Among 11 crystals of space group I-4m2 that contain phosphorus, the search looks for one with a formation energy of -0.18 eV/atom, within 0.03 eV/atom. Each candidate is calculated separately with PBEsol in GPAW.

Earlier calculations provide the volume per atom for the candidates as follows.

| candidate | volume per atom (Å³) |
|---|---|
| Al3As2P | 22.12 |
| CaNiAgP2 | 16.01 |
| CaMnIrP2 | 15.14 |
| In2CuPS2 | 22.29 |
| CaMnFeP2 | 14.22 |
| Al3PN2 | 13.24 |
| CaNiCuP2 | 14.42 |
| AlIn2Sb2P | 29.34 |
| AlIn2Bi2P | 31.24 |
| LuScP2O8 | 11.01 |
| CaNiAuP2 | 16.22 |

The choice of candidate follows a trend from earlier results for crystals of space group I-4m2 that contain phosphorus: where the volume per atom is larger, the formation energy is mostly higher as well. The search starts with LuScP2O8, which gives -2.99 eV/atom. Since the value is below the target, a crystal with a larger volume per atom is chosen next. This is AlIn2Sb2P, at 29.34 Å³, and it gives -0.12 eV/atom. The result is too high, so the next candidate has a smaller volume per atom: In2CuPS2, with 22.29 Å³. It gives -0.41 eV/atom. Result of the search: no match. Over three runs, the computed values together with the search rule have placed the expected volume per atom between 22.29 Å³ and 29.34 Å³, and no untried candidate is in that range. The closest value obtained is -0.12 eV/atom for AlIn2Sb2P.